Finding the strain along [100] under uniaxial stress that gives Si5GeC4 (Cm) a chosen volume per atom

Aim of this experiment: find the strain along [100] under uniaxial stress that brings the volume per atom of Si5GeC4 (Cm) to 12.156 Å³ (tolerance 0.006 Å³). Method: PBE, as implemented in CP2K 2026.2. No settings other than -0.5, 0, +0.5 and +1 % can be used for a run.

We begin with 0 %, which yields 12.112 Å³.

Known from physics: stretching a crystal usually gives it more volume. With the current value too low, the search moves to +0.5 % and obtains 12.152 Å³.

That is close enough to the target, and no further run is needed.